Using PBE in CP2K, we looked for the biaxial strain in the (001) plane at which the band gap of SnO2 (rutile) comes to 0.432 eV, allowing a deviation of 0.010 eV. The available runs are restricted to -1, 0, +1 and +2 %, and intermediate settings were not computed.

A first calculation at +2 % yields 0.312 eV. With the first run at an extreme setting giving too low a value, there was only one way to go, and +1 % was run next, giving 0.368 eV.

A straight line through the last two runs reaches the target at about -0.1 %. The nearest available setting is 0 %, which gives 0.435 eV. The result falls within the tolerance, so no further runs are needed. In total the search took three runs.

A complete list of these runs, in the order in which they were made, is given in the table that follows.

```
strain (%)	band gap (eV)
2	0.312
1	0.368
0	0.435
```